Using r2SCAN in VASP, the strain along [100] under uniaxial stress was adjusted from run to run to bring the volume per atom of SnSiO4 (Cmmm) to 9.832 Å³, within 0.005 Å³. The available settings are limited to -1, -0.5, 0, +0.5 and +1 %.

At +1 %, the starting point, the result is 9.917 Å³. It is known that stretching a crystal usually gives it more volume. As the value at this point was too high, 0 % was chosen next and returned 9.861 Å³. On a straight-line estimate the target falls at about -0.52 %, so the next run is at the nearest setting, -0.5 %. It gives 9.834 Å³. This is within the tolerance of the target, so the search ends here.

Each run mentioned above appears in the table that follows, listed in the order in which it was carried out.

```
strain (%)	volume per atom (Å³)
1	9.917
0	9.861
-0.5	9.834
```